At which biaxial strain in the (0001) plane does SiO2 (P3_121) reach a volume per atom of 13.12 Å³, to within 0.03 Å³? This is settled by PET-OMat-S calculations run in UPET 0.3.1. Available settings for the runs: -2.4, -1.6, -0.8 and 0 %, and no others.

Starting point 0 % yields 13.30 Å³. Because stretching a crystal usually gives it more volume, a value that is too high means stepping toward −1.6 %. Result: 12.94 Å³. Fitting a straight line to the last pair of runs points to about −0.80 %. At −0.8 %, the nearest setting on offer, the result is 13.12 Å³. The result at −0.8 %, 13.12 Å³, lies within the tolerance, so the search stops here after three runs.